Which of the films with (010) faces that contain selenium meets a target minimum direct gap?

Using VASP 6.6.1 at the r2SCAN level, we calculate the minimum direct gap of 13 films with (010) faces that contain selenium one at a time until a value of 1.1 eV, within 0.1 eV, is found.

For each candidate, the mean nearest-neighbour distance is already available from earlier calculations and is reported below.

```
candidate       crystal structure    film  mean nearest-neighbour distance (Å)
Na2SeO4(010)                 Fddd   7.8 Å                                 1.83
Cd3Se2S(010)               Cmc2_1   3.7 Å                                 2.51
Cd3SeS2(010)                 Imm2  18.8 Å                                 2.54
Pb5Se2S3(010)                Immm   9.2 Å                                 2.93
Cd3Te2Se(010)                Imm2  20.2 Å                                 2.71
Pb3TeSe2(010)                C2/c  19.8 Å                                 3.02
Ge2TeSe(010)                   Cm  10.1 Å                                 2.57
Cd2Pb3Se5(010)               C2/m   9.0 Å                                 2.83
InCuSeS(010)                   Cc   8.0 Å                                 2.34
ZnCdSe2(010)               Pmc2_1   7.2 Å                                 2.50
MgZn2Se3(010)                Imm2  12.2 Å                                 2.44
Tl3AsSe2S(010)                 Cm   4.8 Å                                 2.58
Sn3Te2Se(010)                C2/m  13.1 Å                                 2.89
```

The choice of candidates is guided by the observation, from earlier results for films with (010) faces that contain selenium, that a larger mean nearest-neighbour distance tends to coincide with a smaller minimum direct gap.

1. The initial calculation, for MgZn2Se3(010), returns a minimum direct gap of 2.6 eV.
2. As this exceeds the target, a crystal with a larger mean nearest-neighbour distance is chosen next: Pb5Se2S3(010), with 2.93 Å, which gives 1.2 eV.

The target is reproduced within the tolerance, and this crystal is accordingly selected.